**Finding the strain along [100] under uniaxial stress that gives Ga2In3P5 (I-4m2) a chosen mean nearest-neighbour distance**

For Ga2In3P5 (I-4m2), the mean nearest-neighbour distance is to be brought to 2.4814 Å within 0.0010 Å by choosing the strain along [100] under uniaxial stress. Runs use PBE in VASP 6.6.1. Runs are possible only at -2.4, -1.2, 0, +1.2 and +2.4 %.

First run at 0 %: the result is 2.4886 Å. The value so far is too high. Since stretching a crystal usually moves its atoms apart, the next setting is −2.4 %, on the side this points to. It gives 2.4739 Å. The last two runs, joined by a straight line, point to about −1.2 %. The run is made at −1.2 %, the nearest setting, and gives 2.4816 Å. The result is within the tolerance. The search is complete after three runs.